## Which of the crystals that contain silicon has the wanted band gap

Which of 15 crystals that contain silicon has a band gap of 3.402 eV, to within 0.200 eV? The band gap is calculated with mBEEF in VASP 6.6.1, one candidate at a time.

The formation energy of every candidate is already known from earlier calculations. The values are these.

| candidate | formation energy (eV/atom) |
|---|---|
| CdCu2SiSe2S2 (Fmm2) | -0.489 |
| ZrTiSi (P-62m) | -0.788 |
| SiPbAs2 (I-42d) | 0.025 |
| ZrHfTi2Si4 (Pm) | -0.764 |
| CuSiO3 (R3c) | -1.774 |
| Zr2TaSi2 (P4/mbm) | -0.806 |
| CdSiO3 (R-3c) | -2.031 |
| BaNa2SiS4 (I-42m) | -1.534 |
| HfSiO4 (I4_1/amd) | -3.472 |
| TiNbSi (P-62m) | -0.648 |
| ZnSiO3 (R3c) | -2.212 |
| ZrSiO4 (F-43m) | -3.347 |
| Si5SnN8 (Pm) | -0.922 |
| TiSiO4 (I-4m2) | -3.038 |
| CdSiSbAs (I2_12_12_1) | -0.057 |

In earlier results for crystals that contain silicon, the band gap was mostly smaller where the formation energy was higher. This rule, limited to crystals that contain silicon, informs the selection.

First candidate: CdCu2SiSe2S2. It gives 1.218 eV. Too low. The next candidate should have a lower formation energy, so BaNa2SiS4 (-1.534 eV/atom) is tried. It gives 3.688 eV. Above the target, so the search moves to a higher formation energy. Si5SnN8, with -0.922 eV/atom, gives 3.502 eV. This is the crystal in question, and the search ends.